**Density of W2Mo (Fmmm) as a function of strain along [010] under uniaxial stress**

At which strain along [010] under uniaxial stress does W2Mo (Fmmm) attain a density of 16.21 g/cm³, to within 0.01 g/cm³? This was determined from r2SCAN calculations performed with VASP. Calculations are available only at the following settings: -0.75, 0, +0.75 and +1.5 %.

An initial calculation at 0 % yields 16.16 g/cm³.

Because stretching a crystal usually lowers its density, a value that is too low indicates on which side the target lies. The next run was therefore made at −0.75 % and yielded 16.21 g/cm³.

With the target of 16.21 g/cm³ reproduced within the tolerance, the search is complete.